### Biaxial strain in the (100) plane and the density of ZrSnPb2O6 (Amm2)

Sought here is the biaxial strain in the (100) plane at which ZrSnPb2O6 (Amm2) attains a density of 8.76 g/cm³, within 0.01 g/cm³, as calculated with PBEsol in VASP 6.6.1. For this search, the permitted settings are -2.25, -1.5, -0.75 and 0 % and no others.

A first run at 0 % results in 8.50 g/cm³. It is known that stretching a crystal usually lowers its density. As the current value is too low, the next setting is -1.5 %, and it gives 8.67 g/cm³.

From a linear estimate through the last two runs, the target lies at about -2.29 %. The closest setting, -2.25 %, gives 8.76 g/cm³. This lies within the tolerance, and the search ends here.